We want the lattice parameter a of Ge (diamond) to be 5.46 Å, within 0.01 Å. The question is which share of Ge replaced by Si gives this. Calculations with Tersoff in LAMMPS 22 Jul 2025 answer it. Only the following settings can be computed: 0, 25, 62.5, 87.5 and 100 %.

At 25 %, the first calculation gives 5.60 Å. The value exceeds the target. A second point is needed to see the trend. At 87.5 % we get 5.46 Å. This value is close enough to the target of 5.46 Å. The search stops here.